Question: which of 9 crystals of space group P4/mmm has a formation energy of -1.09 eV/atom, within 0.05 eV/atom? We calculate the formation energy with r2SCAN in VASP, one candidate at a time.

From earlier calculations, the mean nearest-neighbour distance of each candidate is already known:

| candidate | mean nearest-neighbour distance (Å) |
|---|---|
| Cd7Pb | 3.13 |
| Zn2Sn2TeSe3 | 2.87 |
| BaSr2Hf4PbO12 | 2.23 |
| ZnPtTeSe | 2.73 |
| Ca2MgSbN | 2.50 |
| TiNiSi2 | 2.58 |
| AlSnAsSe | 2.81 |
| TaNb2AlW4 | 2.77 |
| Hf3Pd5 | 2.77 |

For crystals of space group P4/mmm, earlier results point one way: a larger mean nearest-neighbour distance mostly comes with a higher formation energy. The choice of candidate follows this.

The first crystal calculated is Hf3Pd5. Result: -0.82 eV/atom.

The result is above the target, so we move to a smaller mean nearest-neighbour distance. ZnPtTeSe has 2.73 Å and gives -0.28 eV/atom.

The rule of thumb fails for ZnPtTeSe: its result moves away from the target. The mean nearest-neighbour distance is not the whole story, and we keep going. Since that is too high, we pick a crystal with a smaller mean nearest-neighbour distance, namely TiNiSi2 at 2.58 Å. It gives -0.48 eV/atom.

Too high. So next a crystal with a smaller mean nearest-neighbour distance: Ca2MgSbN, whose mean nearest-neighbour distance is 2.50 Å. It gives -1.12 eV/atom.

So this is the crystal we were looking for.